Among 15 sheets that contain titanium, one with an ionisation energy of 5.289 eV, within 0.060 eV, was sought. Candidates were calculated one after another with PBE+D3(BJ), using VASP. Values of mean nearest-neighbour distance from earlier calculations were available for all candidates and are given below.

| candidate | form | mean nearest-neighbour distance (Å) |
|---|---|---|
| TiNiCl6 | single layer | 2.3561 |
| Hf4TiSe10 | single layer | 2.6337 |
| Hf2TiS6 | 2 layers | 2.4727 |
| Hf4TiS10 | single layer | 2.5005 |
| Hf2TiSnS8 | 2 layers | 2.4912 |
| Hf3TiSe7S | 2 layers | 2.5515 |
| TiSn3Se8 | 2 layers | 2.6254 |
| TiRhCl6 | 2 layers | 2.3383 |
| Hf2TiSe6 | single layer | 2.6102 |
| ZrTiSn2S8 | 2 layers | 2.4726 |
| TiSnF8 | 2 layers | 1.8898 |
| TiS2 | 2 layers | 2.4110 |
| ZrHf2TiS8 | 2 layers | 2.4926 |
| HfTiS4 | single layer | 2.4546 |
| TiBrN | 2 layers | 2.1997 |

Among sheets that contain titanium, a larger mean nearest-neighbour distance had mostly gone with a lower ionisation energy in earlier results. The choice was guided by this. First, TiS2 was taken, giving an ionisation energy of 6.468 eV. Since the value exceeded the target, the next candidate was Hf2TiSe6, with a larger mean nearest-neighbour distance of 2.6102 Å. Its result was 5.248 eV. The crystal therefore met the requirement, and the search stopped here.